Search for the pressure at which AlIr (CsCl type) reaches a set density

Using GPAW with SCAN, I determine at which pressure the density of AlIr (CsCl type) is 14.273 g/cm³, to within 0.020 g/cm³. The protocol allows runs at 0, 2.5, 5 and 7.5 GPa and at no other settings.

At 0 GPa, the first calculation yields 13.912 g/cm³. The last run left the value too low. Given that pressure raises the density, the next setting should be 5 GPa. With it I get 14.164 g/cm³. A straight line through the last two runs reaches the target at about 7.2 GPa. The nearest available setting is 7.5 GPa, which gives 14.284 g/cm³. With this the target is met, and I close the search after three runs.